## Finding the strain along [001] under uniaxial stress that gives TiNbAl3Cu3 (P-4m2) a wanted volume per atom

Here we search for the strain along [001] under uniaxial stress that gives TiNbAl3Cu3 (P-4m2) a volume per atom of 14.68 Å³, within 0.01 Å³, using PBE in VASP 6.6.1. Only the settings -3, -2, -1 and 0 % are available for runs.

At −1 %, the first result is 14.73 Å³.

So far the result is too high. We know that stretching a crystal usually gives it more volume, so we move to −3 % and get 14.65 Å³.

Draw a straight line through the last two results: it hits the target near −2.3 %. The nearest setting we can use is −2 %, and it gives 14.69 Å³.

The result is within the tolerance, so no more runs are needed. The search took three runs.